The volume per atom of CdS (zinc blende) is calculated at several values of strain along [110] under uniaxial stress with Stillinger-Weber in LAMMPS 22 Jul 2025, until it reaches 24.961 Å³ to within 0.030 Å³. Calculations are available only at -2, -1, 0, +1 and +2 %.

At 0 %, the first calculation gives 24.833 Å³.
At this stage the result is too low. It is known that stretching a crystal usually gives it more volume, so the search moved to +2 %, which gave 25.115 Å³.
On a linear estimate from the two latest runs, the target lies near +0.9 %. The nearest setting is +1 %, giving 24.975 Å³.
With 24.975 Å³ at +1 %, the target of 24.961 Å³ is reached. In total, three runs were made.